The target is a density of 5.542 g/cm³ for Zn4Te2SeS (Amm2), within 0.020 g/cm³, and the variable to adjust is the pressure. Each run was a calculation with PBEsol in VASP 6.6.1. For this part of the report, the only settings that could be modelled were 0, 2, 4 and 6 GPa.

I started at 0 GPa, which gives 5.377 g/cm³. It is known that pressure raises the density. As the result up to this point was too low, this pointed towards 4 GPa, which gave 5.704 g/cm³. A straight line through the last two runs reaches the target at about 2.0 GPa. The nearest available setting is 2 GPa, which gives 5.548 g/cm³. As this falls within the tolerance, no further runs were needed.